### Crystals that contain nitrogen: selection of a candidate by elastic constant C11

The task is to identify which of 14 crystals that contain nitrogen has an elastic constant C11 of 222 GPa, within 10 GPa. The elastic constant C11 is calculated with r2SCAN in VASP, one candidate at a time. The candidates and their formation energy, as known from earlier calculations, are given in the table below.

| candidate | structure | formation energy (eV/atom) |
|---|---|---|
| GaAlN2 | P3m1 | -1.18 |
| Sc2AlInN4 | P-4m2 | -1.30 |
| ScIn5N6 | P31m | -0.42 |
| Hf2SeN2 | P-3m1 | -1.96 |
| CuSbN2 | I-42d | 0.48 |
| Y3GaN4 | R-3m | -1.49 |
| Sr6BiAsN2 | Fm-3m | -1.08 |
| Zr3TiN4 | Pm-3m | -1.93 |
| InN | zinc blende | -0.11 |
| Ca3MgC4N8 | R-3m | -0.99 |
| Y2AlInN4 | P-4m2 | -1.17 |
| CdGeN2 | R-3m | 0.67 |
| Ca6SiGeN2 | Fm-3m | -0.81 |
| SnNF | half-Heusler | -0.87 |

Since earlier results for crystals that contain nitrogen show a lower elastic constant C11 mostly where the formation energy is higher, the candidates are chosen with this in view.

1. Starting with Sc2AlInN4, one obtains an elastic constant C11 of 264 GPa.
2. This is too high, so a crystal with a higher formation energy is taken next. The choice is Sr6BiAsN2, with a formation energy of -1.08 eV/atom, and it gives 111 GPa.
3. The last two results, joined by a straight line, point to a formation energy of about -1.24 eV/atom. Calculation for the nearest remaining candidate, GaAlN2 with -1.18 eV/atom, returns 383 GPa.
4. Since the result is too high, the search moves to a higher formation energy. The candidate Y2AlInN4, whose formation energy is -1.17 eV/atom, gives 223 GPa.

It is thus the crystal that was sought, and the search ends here.